## The share of Ge replaced by C that gives SiGe (zinc blende) a chosen Young's modulus

The target is a Young's modulus of 138.0 GPa for SiGe (zinc blende), with a tolerance of 8.0 GPa. The setting varied is the share of Ge replaced by C. Each run uses PBEsol in VASP 6.6.1. Only the settings 0, 25, 75 and 100 % were available for the runs.

The first run, at 25 %, gives 160.7 GPa. The target is lower than this. A second point at 0 % is taken to find the direction. It returns 140.0 GPa. The result is within the tolerance. No further runs are needed.